Search among crystals of four elements for a given Young's modulus

Calculations with PET-MAD-S 1.6 in UPET were made for one candidate after another, to find among 9 crystals of four elements one with a Young's modulus of 79 GPa within 7 GPa.

Values of the volume per atom, taken from earlier calculations, were available for all candidates and are listed below.

| candidate | volume per atom (Å³) |
|---|---|
| Si3Ge2SnN8 (Pm) | 11.88 |
| Ca2Li2AsP (Pmm2) | 20.59 |
| HfTi2NbN4 (P2/m) | 10.36 |
| Mg2Zn3BeTe6 (P3m1) | 29.16 |
| TaSi4Ge4C (Cm) | 19.29 |
| InCuAg2Au (R3m) | 17.55 |
| ZnCd3Te3Se (R3m) | 31.85 |
| AlCuBrN (I2_12_12_1) | 16.32 |
| GaIn3BiP3 (Pmm2) | 26.72 |

Among crystals of four elements, a larger volume per atom had mostly gone with a lower Young's modulus in earlier results, and the candidates were chosen accordingly.

The first candidate was Si3Ge2SnN8, with a Young's modulus of 223 GPa. The value lay above the target. Ca2Li2AsP, with a larger volume per atom of 20.59 Å³, was calculated next and gave 76 GPa. The result matched the target of 79 GPa within the tolerance, so this crystal was the one sought.